Matching a wanted estimated Vickers hardness within a set of crystals that contain nitrogen

We search among 12 crystals that contain nitrogen for one with an estimated Vickers hardness of 20.4 GPa. A difference of 1.0 GPa is allowed. Each candidate is calculated in turn with PET-MAD-S 1.6 in UPET. The mean nearest-neighbour distance of every candidate is known from earlier calculations. Here they are.

| candidate | structure | mean nearest-neighbour distance (Å) |
|---|---|---|
| Al3GaB2N6 | P31m | 1.7045 |
| SiGeSnN4 | P2_1/m | 1.8047 |
| InB3N4 | P-43m | 1.7095 |
| AlGaAsN | Pmm2 | 2.0955 |
| Ga3P2N | P3m1 | 2.1548 |
| AlGa5As3PN2 | Pm | 2.1685 |
| Si3Ge3N8 | R-3m | 1.8315 |
| GaB4N5 | R3m | 1.5713 |
| Al4Ga2AsN5 | Cm | 1.9517 |
| Ga4InAs4N | R3m | 2.3165 |
| Al2PN | Pmc2_1 | 2.0314 |
| Al2Ga3InN6 | Cm | 1.9294 |

For crystals that contain nitrogen, earlier results link mean nearest-neighbour distance and estimated Vickers hardness. Where the mean nearest-neighbour distance is larger, the estimated Vickers hardness is mostly lower. This helps us pick candidates.

Our first choice is SiGeSnN4. The calculated estimated Vickers hardness is 9.7 GPa.

This is too low. So we pick a crystal with a smaller mean nearest-neighbour distance: GaB4N5, with 1.5713 Å. It gives 36.4 GPa.

Linear estimate puts the mean nearest-neighbour distance at about 1.7112 Å, so InB3N4 (1.7095 Å) is next. It gives 19.8 GPa.

This crystal meets the target of 20.4 GPa. The search ends after three runs.